**Tuning the mean nearest-neighbour distance of Ta8W (I4/mmm) by varying the thickness of a film with (100) faces**

We look for the thickness of a film with (100) faces that brings the mean nearest-neighbour distance of Ta8W (I4/mmm) to 2.816 Å, with a tolerance of 0.002 Å, using EAM calculations in LAMMPS. Calculations are possible at 4.9, 9.8, 14.7 and 19.6 Å, but not at any setting in between.

The first calculation is made at 9.8 Å and gives 2.798 Å. This lies below the target, and one point alone does not tell us which way to move. At 19.6 Å we obtain 2.815 Å. This result is close enough to the target, so no further runs are needed.